We want to find the pressure at which NbS (NiAs type) has a Fermi velocity of 5.417 ×10⁵ m/s, to within 0.005 ×10⁵ m/s, using MS2 in VASP 6.6.1. Runs are only possible at the following settings: 0, 2.5, 5 and 7.5 GPa.

The search begins at 2.5 GPa, where the value is 5.454 ×10⁵ m/s. That is above the target. To see which way the value moves, we also ran at 7.5 GPa and obtained 5.521 ×10⁵ m/s. The linear estimate from the last two runs is about −0.3 GPa. The closest setting we can use is 0 GPa, which yields 5.416 ×10⁵ m/s. This meets the tolerance, and the search is finished.